Finding a crystal with a set formation energy among crystals of space group R3 that contain chlorine

We are looking among 11 crystals of space group R3 that contain chlorine for one with a formation energy of −1.4997 eV/atom, to within 0.0200 eV/atom. Each candidate is calculated separately with rev-vdW-DF2 in VASP 6.6.1.

Each candidate's mean atomic mass is known in advance and given below.

| candidate | mean atomic mass (u) |
|---|---|
| LiAuWCl6 | 66.7 |
| MnGeCl6 | 42.5 |
| TiCrCl6 | 39.1 |
| MnCrBr3Cl3 | 56.6 |
| MnSnCl6 | 48.3 |
| MnPbCl6 | 59.4 |
| CuAuReCl6 | 73.3 |
| MnSiCl6 | 37.0 |
| CrAlCl6 | 36.5 |
| CrRuCl6 | 45.7 |
| TiFeCl6 | 39.6 |

Earlier results for crystals of space group R3 that contain chlorine show that those with a higher mean atomic mass mostly have a higher formation energy. We use this to guide the choice among the candidates.

We start with CuAuReCl6, which gives −0.5201 eV/atom. The result is above the target. We move to a lower mean atomic mass and pick CrAlCl6 (36.5 u), which gives −1.4983 eV/atom. That meets the target of −1.4997 eV/atom within the tolerance, and the search stops here.